I look among 12 crystals that contain iridium for one with a degree of spin polarisation near the Fermi level of 29 % within 3 %, calculating each candidate in turn with r2SCAN in VASP. I used structures that had been relaxed beforehand with PBE.

I already have the mean atomic mass for every candidate, as listed here.

| candidate | mean atomic mass (u) |
|---|---|
| CoIrRu (Imm2) | 117.41 |
| CoIr (R-3m) | 125.58 |
| LiIrF6 (R-3) | 39.14 |
| Mn3Al3Ir2 (P-6m2) | 78.78 |
| CaIrO3 (Cmcm) | 56.06 |
| MnAuIr2 (Pmm2) | 159.09 |
| Co2IrRu (C2/m) | 102.79 |
| AlCo2Ir (P4/mmm) | 84.27 |
| Fe2NiIr (P3m1) | 90.65 |
| CoIrBi2O6 (P4mm) | 76.51 |
| CoNi2Ir3Si3 (P3m1) | 93.03 |
| FeNiIr2 (P4/mmm) | 124.74 |

In earlier results for crystals that contain iridium, the degree of spin polarisation near the Fermi level mostly falls as the mean atomic mass rises, so a higher mean atomic mass points to a lower degree of spin polarisation near the Fermi level. I picked candidates on that basis.

My first calculation is for CaIrO3 and gives 80 %. The result is too high. I move to a higher mean atomic mass and try CoIrRu (117.41 u), which gives 22 %. A linear estimate from the last two results points to a mean atomic mass near 110.01 u. The closest remaining candidate is Co2IrRu, at 102.79 u, which gives 23 %. To bring the value up, I pick CoNi2Ir3Si3, with a lower mean atomic mass (93.03 u), and get 31 %. It matches the target of 29 %, so the search ends with this crystal.